Which pressure gives Cu (fcc) a lattice parameter a of 3.59 Å? A deviation of up to 0.01 Å is accepted. The lattice parameter a is calculated with PBE in GPAW 26.7.0. The available settings are 0, 1.5, 3, 4.5 and 6 GPa. No others can be computed.

At 0 GPa, the result is 3.64 Å.

The result is too high, and pressure usually shortens the lattice parameters. So 1.5 GPa is the next setting. It yields 3.63 Å.

By a linear estimate, the target lies at about 7.5 GPa. The closest available setting is 6 GPa, and it gives 3.59 Å.

That is within the tolerance, so no further run is needed. Total: three runs.